The search seeks, among 13 crystals that contain bromine, one with a bulk modulus of 15 GPa to within 1 GPa, calculating each candidate in turn with PET-OMAD-S in UPET. Earlier calculations give the following mean nearest-neighbour distances for the candidates.

| candidate | structure | mean nearest-neighbour distance (Å) |
|---|---|---|
| Na2BrCl | P4/mmm | 2.890 |
| Na4I3Br | Pm-3m | 3.153 |
| Rb4BrCl3 | Pm-3m | 3.314 |
| TlPbBr3 | cubic perovskite | 3.145 |
| Mg2GePBr3 | P4/mmm | 2.700 |
| Ca6As2Br3Cl3 | P4mm | 2.846 |
| Cs2Cd2Br5Cl | I4/mmm | 2.921 |
| SrCaBrN | P2/m | 2.652 |
| Cs2AgAsBr6 | Fm-3m | 2.897 |
| KHgBr3 | cubic perovskite | 2.975 |
| Tl2IBr | P4/mmm | 3.366 |
| CsRbGeI5Br | Imm2 | 2.963 |
| RbAg3Br4 | Pm-3m | 2.989 |

The choice is guided by earlier results for crystals that contain bromine, in which the bulk modulus is mostly lower where the mean nearest-neighbour distance is larger.

Calculation begins with Mg2GePBr3, whose bulk modulus is 50 GPa.

The value is too high. Rb4BrCl3 is calculated next, because its mean nearest-neighbour distance of 3.314 Å is larger. The result is 15 GPa.

The search ends here, as this crystal fulfils the requirement.